Calculations with LAMMPS 22 Jul 2025, using rigid-ion Morse, are performed candidate by candidate in order to find which of 13 crystals of space group Pm has a mean nearest-neighbour distance of 1.78 Å, within 0.01 Å.

The mean atomic mass is already known for every candidate and is listed in the following table.

```json
[
  {"candidate": "Mg2GeSnO6", "mean atomic mass (u)": 33.59},
  {"candidate": "Mg2ZnNiO4", "mean atomic mass (u)": 29.58},
  {"candidate": "Mg3ZnSn2O8", "mean atomic mass (u)": 35.98},
  {"candidate": "Li4Mg2SiGeO8", "mean atomic mass (u)": 19.07},
  {"candidate": "TiSi2SnO8", "mean atomic mass (u)": 29.23},
  {"candidate": "SiGeSn2O8", "mean atomic mass (u)": 38.84},
  {"candidate": "MgZn3Sn2O8", "mean atomic mass (u)": 41.85},
  {"candidate": "Zr2SiGeO8", "mean atomic mass (u)": 34.26},
  {"candidate": "MgZn7O8", "mean atomic mass (u)": 38.12},
  {"candidate": "ZrSi2GeO8", "mean atomic mass (u)": 29.00},
  {"candidate": "Zn3CoO4", "mean atomic mass (u)": 39.88},
  {"candidate": "MgZnO2", "mean atomic mass (u)": 30.42},
  {"candidate": "Li4Zn2SiGeO8", "mean atomic mass (u)": 24.20}
]
```

Among crystals of space group Pm, a higher mean atomic mass has generally gone together with a larger mean nearest-neighbour distance in earlier results. The search makes use of this.

We begin with MgZn3Sn2O8, which gives 1.98 Å. To lower the result, a candidate with a lower mean atomic mass is needed, and Li4Zn2SiGeO8 (24.20 u) is calculated next, giving 1.78 Å. As the value lies within the tolerance of the target, this crystal is the one sought, found after two runs.